Selecting from crystals of space group Immm by density of states near the Fermi level

Using PBEsol in the unnamed code, candidates from 10 crystals of space group Immm are calculated one after another until one has a density of states near the Fermi level of 1.079 states/eV per atom, within 0.030 states/eV per atom. The mean nearest-neighbour distance of each candidate, known from earlier calculations:

| candidate | mean nearest-neighbour distance (Å) |
|---|---|
| AlRu3 | 2.507 |
| Mn2ZnS3 | 2.486 |
| Ti2TaC3 | 2.160 |
| Cu2Rh | 2.568 |
| TiNbSi2 | 2.566 |
| Hf2TiS6 | 2.550 |
| Rh2Ir | 2.662 |
| Li2CuO2 | 1.937 |
| PtRu2 | 2.637 |
| NiW2B2 | 2.085 |

Guide for crystals of space group Immm, from earlier results: a larger mean nearest-neighbour distance mostly comes with a higher density of states near the Fermi level. The search starts with Li2CuO2, which gives 0.092 states/eV per atom. The result falls short, so the search moves to a larger mean nearest-neighbour distance: Rh2Ir (2.662 Å) yields 1.094 states/eV per atom. That matches the target of 1.079 states/eV per atom, so this is the crystal sought. The search ends after two runs.